### A crystal with the wanted minimum direct gap among crystals of space group P3_121 that contain oxygen

To find a minimum direct gap of 6.44 eV within 0.20 eV among 9 crystals of space group P3_121 that contain oxygen, we calculated the candidates one at a time with HSE06@PBE in GPAW 26.7.0. The crystal structures were relaxed with PBE before these calculations. The candidates and their known values of mean atomic mass are listed below.

| candidate | mean atomic mass (u) |
|---|---|
| AlNO4 | 17.5 |
| SnO2 | 50.2 |
| GaBiO4 | 57.1 |
| AlSbO4 | 35.5 |
| SiO2 | 20.0 |
| BaZnO2 | 58.7 |
| GaAsO4 | 34.8 |
| AlBiO4 | 50.0 |
| GaSbO4 | 42.6 |

Since earlier results for crystals of space group P3_121 that contain oxygen show a higher mean atomic mass mostly going with a smaller minimum direct gap, the search follows that pattern when choosing candidates. The first candidate is GaBiO4, with a minimum direct gap of 2.43 eV. Too low. We move to a lower mean atomic mass and try SiO2 (20.0 u), which gives 7.83 eV. That is too high, so next comes a crystal with a higher mean atomic mass: AlSbO4, at 35.5 u. It gives 4.51 eV. Since that is too low, we pick GaAsO4, whose mean atomic mass is lower at 34.8 u. Its result is 4.99 eV. We stopped here without finding a suitable crystal. Judging by the data collected and the rule that guided the choices, a mean atomic mass from 20.0 u to 34.8 u is what's needed. None of the candidates not yet computed sits in that window. The best we got was 7.83 eV, for SiO2.